## Finding the right biaxial strain in the (111) plane for the mean nearest-neighbour distance of Zn3BeTe4 (P-43m)

For Zn3BeTe4 (P-43m), we want a mean nearest-neighbour distance of 2.533 Å (within 0.001 Å) and ask which biaxial strain in the (111) plane gives it. Calculations with PBEsol in VASP were used to find out. The runs were limited to -0.75, 0, +0.75 and +1.5 %, so no other settings were available to us.

The first run, at 0 %, gives 2.522 Å.

Since stretching a crystal usually moves its atoms apart and our value was too low, it made sense to try +1.5 % next. That run gave 2.533 Å. That lies within the tolerance of the target, so no more runs are needed.